Setting the volume per atom of CdPbSe2 (R3m) by varying the pressure

The target is a volume per atom of 31.40 Å³ for CdPbSe2 (R3m), with a tolerance of 0.10 Å³. The setting to be varied is the pressure. All runs use PBEsol in Quantum ESPRESSO. Only the settings 0, 1, 2 and 4 GPa can be computed. Values between them are not available.

A first calculation at 0 GPa yields 32.90 Å³. So far the result is too high. It is known that pressure lowers the volume per atom. The search therefore moves to 1 GPa. The value there is 32.08 Å³. A straight line through the two latest results suggests about 1.8 GPa. Since 2 GPa is the nearest setting, we run there. It gives 31.33 Å³. The target of 31.40 Å³ is thus met. The search required three runs.

For reference, the runs are listed below in the order in which they were made.

| pressure (GPa) | volume per atom (Å³) |
|---|---|
| 0 | 32.90 |
| 1 | 32.08 |
| 2 | 31.33 |